**Finding the biaxial strain in its plane that gives SnSe2 (single layer) a target electron affinity**

For SnSe2 (single layer), find the biaxial strain in its plane that gives an electron affinity of 5.393 eV, to within 0.005 eV. You compute each setting with PBEsol+D3(BJ) in Quantum ESPRESSO 7.5. You start from structures that were already relaxed with PBE. You can run the calculation only at 0, +0.5, +1 and +2 %.

At 0 %, the first calculation yields 5.370 eV.

Since the first run sits at an end of the available range and falls short of the target, the search continues on the one side that is left. The next run uses +0.5 % and gives 5.394 eV.

That meets the target within the tolerance. The search ends here, after two runs.

Between the runs, the value would hit exactly 5.393 eV near +0.479 %.